To find out which biaxial strain in the (0001) plane gives InCuC2O6 (R-3) a density of 4.476 g/cm³, within 0.004 g/cm³, we carry out a series of PBE calculations in GPAW. Calculations are available only at the following settings: 0, +0.75, +1.5 and +2.25 %.

We begin at +0.75 % and obtain 4.505 g/cm³.

With the result too high, we can rely on a simple physical fact: stretching a crystal usually lowers its density. The setting that this suggests next is +2.25 %, and it gives 4.447 g/cm³.

Drawing a straight line through the two most recent results, the target lies at roughly +1.50 %. At the nearest setting, +1.5 %, the result is 4.476 g/cm³.

The result lies within the tolerance of the target value, so no further runs are needed.